This entry searches for the share of Ga replaced by In at which the volume per atom of Ga2AsN (P-4m2) is 17.4 Å³, allowing 0.2 Å³. PBEsol calculations in VASP supply the values. Runs are possible only at the following settings: 0, 25, 50, 75 and 100 %.

First run: at 75 %, the value is 19.8 Å³. Too high so far. Since a single run gives no direction, a second one follows at 100 %, with 21.1 Å³.

A straight line through the last two runs reaches the target at about 29 %. The nearest available setting is 25 %, which gives 17.5 Å³. The result is within the tolerance, so no further runs are needed. The search took three runs in total.

For reference, here are all of these runs in the order they were carried out.

| share replaced (%) | volume per atom (Å³) |
|---|---|
| 75 | 19.8 |
| 100 | 21.1 |
| 25 | 17.5 |